### Searching among crystals that contain indium for a chosen minimum direct gap

Using the unnamed code with r2SCAN+D4, we calculate the minimum direct gap of 14 crystals that contain indium one at a time, until one reaches 1.7 eV within 0.1 eV.

For reference, we list the formation energy of each candidate. These values come from earlier calculations.

| candidate | formation energy (eV/atom) |
|---|---|
| Zn2GaIn3O8 (R-3m) | −1.84 |
| In2S3 (R-3c) | −0.83 |
| GaIn3As4 (Pmm2) | −0.38 |
| GaIn2P3 (P3m1) | −0.38 |
| Ga3InSe4 (P2_1/m) | −0.66 |
| GaIn2N3 (P3m1) | −0.26 |
| InAg2BS4 (I-4) | −0.51 |
| GaIn3Cd2O8 (R-3m) | −1.77 |
| AlGa4InSb6 (R3) | −0.20 |
| Al2InAsP2 (Cm) | −0.58 |
| GaInS2 (P6_3mc) | −0.76 |
| In2O3 (C2/m) | −1.81 |
| In2SeS (P-3m1) | −0.71 |
| In7As6P (R3m) | −0.37 |

Among crystals that contain indium, a higher formation energy has mostly gone together with a smaller minimum direct gap in earlier results. This helps us decide which candidate to try next. We begin with Al2InAsP2, which gives 2.0 eV. This is too high, so we turn to a crystal with a higher formation energy: In7As6P, whose formation energy is −0.37 eV/atom. It gives 0.2 eV. The last two results give a linear estimate. The target should lie at a formation energy of about −0.54 eV/atom. Among those left, InAg2BS4 is closest at −0.51 eV/atom. It yields 1.8 eV. Since this falls within the tolerance, this crystal is the answer, found after three runs.